Among 10 crystals that contain tin, the task is to find one with a minimum direct gap of 1.8 eV, within 0.1 eV. The minimum direct gap is calculated with LDA in VASP 6.6.1, one candidate at a time. The structures used here come from an earlier relaxation with r2SCAN. For each candidate, the mean atomic mass is already known and is given in the following table.

```
candidate   structure  mean atomic mass (u)
Tl2SnPbF6      P4/mmm                  84.9
Ba2ZrSnO6      P4/mmm                  58.1
Zn3Al2SnO8         Cm                  35.5
Sc2TiSnO7          Cm                  33.5
BaZr2SnO6       I-42m                  53.4
Zn2SiSnO6          R3                  37.4
SnO2             Pbca                  50.2
Ca2ZrSnO6        I4/m                  38.6
ZnGa2SnN4       I-42m                  47.4
Si3Ge4Sn         Pmm2                  61.7
```

The selection is guided by a trend seen in earlier results for crystals that contain tin: a higher mean atomic mass mostly comes with a smaller minimum direct gap.

The search begins with SnO2. Its minimum direct gap is 1.3 eV.

That is too low. A candidate with a lower mean atomic mass is needed, so ZnGa2SnN4 (47.4 u) comes next and gives 0.7 eV.

With ZnGa2SnN4, the value moved away from the target despite the rule of thumb, so the mean atomic mass is not the whole story. The search carries on from here. Since the value is too low, the next choice is Zn3Al2SnO8, with a lower mean atomic mass of 35.5 u. The result is 1.8 eV.

With this result, the search for a crystal near 1.8 eV is complete.